Calculations with PBE in Quantum ESPRESSO locate the pressure that brings the lattice parameter a of SnAsF (half-Heusler) to 6.085 Å, within 0.007 Å. The computed data cover only the settings 0, 1.5, 3 and 6 GPa.

The first run, at 0 GPa, gives 6.230 Å. The value so far is too high. Since pressure usually shortens the lattice parameters, the next run uses 3 GPa, which gives 6.149 Å.

A straight line through the last two runs reaches the target at about 5.4 GPa, and the nearest available setting, 6 GPa, gives 6.082 Å. This is within the tolerance of the target, and the search ends.